We sought the strain along [010] under uniaxial stress at which the band gap of Al2In4AsPN4 (Cm) reaches 0.416 eV to within 0.010 eV, using mBJ calculations in VASP 6.6.1. The geometries were taken from earlier relaxations performed with r2SCAN. Runs are available at 0, +1, +2 and +3 % and at no other settings.

The first run was performed at +2 % and gave 0.336 eV. The value is too low, and one point alone does not indicate the direction of the trend. A second run at +1 % gave 0.250 eV. The last two results, joined by a straight line, point to about +2.9 %. A calculation at the nearest available setting, +3 %, gave 0.410 eV. With this value inside the tolerance, the search was concluded.